The question is which strain along [001] under uniaxial stress brings the volume per atom of AlP (zinc blende) to 20.35 Å³, within 0.01 Å³. Calculations with r2SCAN+D4 in VASP answer it. The set of possible settings is limited to 0, +0.8, +1.6 and +2.4 %.

At 0 %, the first result is 20.30 Å³. So far the result is too low. Since stretching a crystal usually gives it more volume, the next setting is +0.8 %. It gave 20.35 Å³. This is within the tolerance. The search ends.